The question is which of 11 point defects in crystals that contain gallium has a defect formation energy of 2.920 eV, within 0.300 eV. I calculate the defect formation energy with r2SCAN+D3(BJ)-ATM in the unnamed plane-wave code, one candidate at a time.

From earlier calculations, the candidates have the following values of maximum shift of a host atom.

| candidate | crystal structure | defect | max. shift of a host atom (Å) |
|---|---|---|---|
| MgGa2GeN4 | I-4 | Ge vacancy, cell of 39 atoms | 0.35 |
| Ga4In2SeS5 | – | S vacancy (site 1 of 5), sheet, cell of 35 atoms | 0.38 |
| GaAlN2 | Cm | Al-on-Ga antisite (site 1 of 3), cell of 48 atoms | 0.05 |
| Ga3InSeS3 | P3m1 | In-on-Ga antisite (site 1 of 3), cell of 32 atoms | 0.16 |
| Ga4B2SbP5 | P3m1 | Ga vacancy (site 1 of 4), cell of 35 atoms | 0.31 |
| GaCuO2 | R-3m | Ga vacancy, cell of 27 atoms | 0.20 |
| Al3Ga2InN6 | Pm | Al vacancy (site 2 of 3), cell of 23 atoms | 0.29 |
| Hf3GaC | Cmcm | Hf interstitial, cell of 31 atoms | 0.80 |
| AlGaInSb3 | Imm2 | In-on-Ga antisite, cell of 30 atoms | 0.15 |
| AlGaB4N6 | Cm | N vacancy (site 6 of 6), cell of 35 atoms | 0.40 |
| Ga2Ag2Te3S | C2 | Ga vacancy, cell of 31 atoms | 0.34 |

The choice follows a trend from earlier results for point defects in crystals that contain gallium: a larger maximum shift of a host atom mostly comes with a higher defect formation energy. My first calculation is for the In-on-Ga antisite in Ga3InSeS3 and gives 0.189 eV. The value is too low. Next is the Ga vacancy in Ga4B2SbP5, with a larger maximum shift of a host atom of 0.31 Å, and it gives 2.597 eV. A linear estimate places the target at a maximum shift of a host atom near 0.33 Å. Among the remaining crystals, the Ga vacancy in Ga2Ag2Te3S with 0.34 Å is closest. It gives 2.943 eV. This lies within the tolerance, so the search ends with this crystal after three runs.